To find the strain along [11-20] under uniaxial stress that brings the effective hole mass of Mo2TeSe3 (P3m1) to 1.14 mₑ, within a tolerance of 0.01 mₑ, a sequence of PBE+D3(BJ) calculations was run with GPAW. Because runs can be performed only at -1, -0.5, 0, +0.5 and +1 %, the discussion that follows is confined to these settings.

The opening run is made at 0 % and returns 1.17 mₑ. The result exceeds the target, but one run alone does not reveal which way to move, so a further calculation at −1 % follows and gives 1.23 mₑ. Drawing a straight line through the last two points suggests roughly +0.50 %, so the run is made at the nearest setting, +0.5 %, which yields 1.14 mₑ. This value is within the tolerance of the target, so no further runs were needed, and the search was complete after three runs.